The task is to identify which of 12 crystals of three elements reaches a mean nearest-neighbour distance of 2.7006 Å within 0.0100 Å. Calculations with PET-OMat-S in UPET treat one candidate at a time. The following table gives the known mean atomic mass of every candidate.

```
candidate,mean atomic mass (u)
Fe2Ni2Mo (C2/m),65.0
Li2CuP (Cmcm),27.1
MnCoPt6 (P4mm),160.5
AlInP2 (Ima2),50.9
Zn2HgS3 (I-4m2),71.3
Ir2SiGe (P4/mmm),121.3
ZnAl3Co12 (P4/mmm),53.3
CoRuMo4 (R-3m),90.6
MgAuN (half-Heusler),78.4
GaIn3O6 (R32),51.0
Pb5SeS4 (R-3m),124.3
Hg3TeSe2 (P3m1),147.9
```

For crystals of three elements, earlier results indicate that the mean atomic mass and the mean nearest-neighbour distance mostly rise together: a higher mean atomic mass tends to accompany a larger mean nearest-neighbour distance. The choice of candidates follows this.

First, AlInP2 is calculated, giving a mean nearest-neighbour distance of 2.4295 Å.

The result lies below the target. The search therefore moves to CoRuMo4, whose mean atomic mass is higher at 90.6 u, and obtains 2.4899 Å.

This result is too low, so the next candidate has a higher mean atomic mass: Pb5SeS4, with 124.3 u. It gives 3.0155 Å.

This result is too high, so the next candidate has a lower mean atomic mass: Ir2SiGe, with 121.3 u. It gives 2.5975 Å.

No untried candidate has a mean atomic mass between 121.3 u and 124.3 u, which is the range that the guiding rule and the results so far indicate for the wanted crystal. The search therefore stops at this point. Its closest result was the value of 2.5975 Å for Ir2SiGe.